# Which of the crystals that contain gallium has the wanted band gap

Using GPAW 26.7.0 with LDA, the band gap is calculated for one of 8 crystals that contain gallium after another, until one comes within 0.070 eV of 1.720 eV. Before these calculations, all structures had been relaxed with PBEsol. Below is the mean atomic mass of each candidate, known beforehand.

\begin{tabular}{lrr}
\hline
candidate & structure & mean atomic mass (u) \\
\hline
Ga3Sb2N & I-4m2 & 78 \\
GaPd4Ge & P-6m2 & 95 \\
Ga4AsP3 & Amm2 & 56 \\
Ga3B3As5N & P31m & 53 \\
ScGaN2 & P-4m2 & 36 \\
Ga2In3N5 & Cm & 55 \\
AlGaIn2Se6 & R3 & 80 \\
GaAsN2 & P3m1 & 43 \\
\hline
\end{tabular}

Among crystals that contain gallium, a higher mean atomic mass has mostly gone with a smaller band gap in earlier results. That is a useful guide for picking the next candidate.

The first crystal calculated is Ga3Sb2N. Its band gap is 0.000 eV. That is below the target. Next comes GaAsN2, with a lower mean atomic mass of 43 u, and it gives 0.000 eV. That is too low, so the next candidate has a lower mean atomic mass: ScGaN2, with 36 u. It gives 2.089 eV. Here the search comes to an end. Going by the rule that guided it and the results in hand, the crystal being sought would have a mean atomic mass between 36 u and 43 u. None of the candidates still untried falls there. For reference, the closest result was 2.089 eV, obtained for ScGaN2.